Search for the biaxial strain in the (001) plane at which SiGe5N8 (I-4) reaches a target minimum direct gap

The target is a minimum direct gap of 4.52 eV for SiGe5N8 (I-4), with an accepted deviation of 0.01 eV. The required biaxial strain in the (001) plane is found from a series of PBE0 calculations in VASP 6.6.1. Relaxed structures from PBEsol served as input for the calculations reported here. The available settings are limited to -0.75, 0, +0.75 and +1.5 %, and no runs are possible at other values.

At -0.75 %, a value of 4.54 eV is obtained in the first run.

With the first run made at a limit of the range and its value too high, settings on only one side are left for consideration. 0 % is selected next. The result is 4.47 eV.

No setting meets the tolerance. The target of 4.52 eV lies between the results for the neighbouring settings -0.75 % and 0 %, but neither result is close enough. The closest is -0.75 %, with 4.54 eV. A straight line between the two results reaches the target at about -0.54 %.